# Finding the biaxial strain in the (100) plane at which NbAs (I4_1md) reaches a target in-plane stress

At which biaxial strain in the (100) plane does the in-plane stress of NbAs (I4_1md) come to 5.2 GPa, within 0.6 GPa? This is determined with PET-MAD-S 1.6 in UPET 0.3.1. Runs exist for -2.4, -1.2, +1.2 and +2.4 % and for no other setting.

A first run at −1.2 % gives −2.8 GPa. The current value is too low, and more stretching needs more tensile stress. Accordingly, +1.2 % is tried next and yields 2.6 GPa. A linear estimate from the last two runs puts the target at about +2.4 %. The nearest setting available is +2.4 %, which gives 5.1 GPa. The result matches the target of 5.2 GPa within tolerance, and no further runs are needed.